# The biaxial strain in the (001) plane needed for a chosen density in TaNbO5 (P2_1/m)

Target: a density of 6.069 g/cm³ for TaNbO5 (P2_1/m), with a tolerance of 0.020 g/cm³. We vary the biaxial strain in the (001) plane and calculate each case with PBEsol in VASP. Any run has to use one of -4.5, -3, -1.5 and 0 %. Settings in between are not available.

The first run, at -1.5 %, gives 6.178 g/cm³. The value so far is too high. Since stretching a crystal usually lowers its density, the next setting to try is 0 %, and it gives 6.069 g/cm³. That is inside the tolerance. No further runs are needed.